This search looks for the strain along [100] under uniaxial stress at which the band gap of TaNbO5 (Pm) equals 2.344 eV, to within 0.003 eV. All runs are done with LAK in VASP 6.6.1. Before these calculations, the structures had been relaxed with PBEsol. The available settings are -1, 0, +1 and +2 %, and no others can be run.

The first setting is -1 %, and it gives 2.335 eV.

The first run used a setting at one end of the range, and its result was too low. Only settings on one side of it remain. The next run uses +1 % and gives 2.385 eV.

The target is enclosed by the runs at -1 % and +1 %. The next run, at 0 %, lies between them and gives 2.342 eV.

This is within the tolerance. The search is complete.